Among 11 crystals that contain selenium, we are looking for one with a maximum atomic spin moment of 1.775 μB, within 0.060 μB. We compute the maximum atomic spin moment for one crystal after another, using PBE in CP2K. The crystal structures were relaxed beforehand with PBE+D3(BJ), and these calculations start from those structures.

The table below lists the density of states near the Fermi level for each candidate, taken from earlier calculations.

```
candidate          DOS within 0.2 eV of the Fermi level (states/eV per atom)
TaVSe4 (P-6m2)                                                          0.53
HfVSe4 (P2/m)                                                           0.43
ReMoSe3S (P3m1)                                                         0.58
VTeSe (R3m)                                                             0.34
ReMoSe2S2 (P3m1)                                                        0.47
VSn2Se6 (P-3m1)                                                         0.36
V2TeSeS2 (P3m1)                                                         0.56
NbVSe2S2 (P-6m2)                                                        0.70
Zr2VTe3Se3 (P3m1)                                                       0.47
VReSe2S2 (P3m1)                                                         0.81
ReWSe2S2 (P3m1)                                                         0.48
```

Earlier results give a useful rule for crystals that contain selenium: where the density of states near the Fermi level is higher, the maximum atomic spin moment is mostly smaller. We let this guide the choice.

Our first choice is NbVSe2S2, and we get 0.961 μB. This is below the target. The next crystal is TaVSe4, whose density of states near the Fermi level of 0.53 states/eV per atom is lower. It gives 1.275 μB. With the value below the target, HfVSe4 is tried next for its lower density of states near the Fermi level of 0.43 states/eV per atom. The result is 1.657 μB. A straight line through the two latest results crosses the target at a density of states near the Fermi level of about 0.40 states/eV per atom. So we pick VSn2Se6, with 0.36 states/eV per atom, and get 1.815 μB. That matches the target of 1.775 μB, and we can stop after four runs.